This section searches for the biaxial strain in the (0001) plane that gives MgTe (wurtzite) a volume per atom of 31.9 Å³, within 0.1 Å³, using LDA in SIESTA. Runs are limited to -4.5, -3, -1.5 and 0 %, and no other setting can be chosen.

The search begins with a run at −4.5 %, which gives 31.3 Å³. The next run uses −3 %. It was chosen because the value so far is too low and because stretching a crystal usually gives it more volume. The result is 31.9 Å³. This meets the target within the tolerance, and the search is complete after two runs.